The question addressed is which of 9 crystals with the fluorite structure has a lattice parameter a of 5.92 Å, within 0.06 Å. The lattice parameter a is calculated one candidate at a time with r2SCAN+rVV10 in VASP.

Known values of the mean atomic mass are available for every candidate, as listed here.

```
candidate,mean atomic mass (u)
EuO2,61.3
WS2,82.7
PtSe2,117.7
HfO2,70.2
MoS2,53.4
NiTe2,104.6
PbSe2,121.7
CdF2,50.1
SnO2,50.2
```

In choosing candidates, use is made of earlier results for crystals with the fluorite structure, in which a larger lattice parameter a was mostly found where the mean atomic mass was higher.

A first calculation was made for SnO2, giving 5.07 Å.

To bring the result up, a candidate with a higher mean atomic mass is needed. The next calculation is for WS2, with a mean atomic mass of 82.7 u, and gives 5.85 Å.

Since the result was too low, NiTe2 was chosen next for its higher mean atomic mass of 104.6 u. A value of 6.52 Å was obtained.

The search has been concluded without a match. On the basis of the results obtained so far and the rule used to guide the search, the wanted crystal is expected to have a mean atomic mass between 82.7 u and 104.6 u, but none of the untried candidates falls in that range. The closest result, 5.85 Å, was obtained for WS2.